Finding the share of Ba replaced by Sr that gives Ba2HN (P-3m1) the wanted electronic permittivity

The aim of this search is the share of Ba replaced by Sr that brings the electronic permittivity of Ba2HN (P-3m1) to 6.168 within 0.080. All runs use PBEsol in VASP. For this question I am limited to the settings 0, 33.3, 50, 83.3 and 100 %, and I cannot place runs between them.

I started at 33.3 %, which gives 7.383. The result lies above the target. To find out which way to go, I added a run at 50 %, with a result of 7.114.

I kept going in the same direction, to 83.3 %, since the last step was not large enough. This gave 6.550. The last step went the right way but not far enough, so I moved on to 100 %, which gives 6.207. Since this is within the tolerance, no further runs were needed.

The table below lists all the runs I have described so far, in the order I made them.

```
share replaced (%)	electronic relative permittivity
33.3	7.383
50	7.114
83.3	6.550
100	6.207
```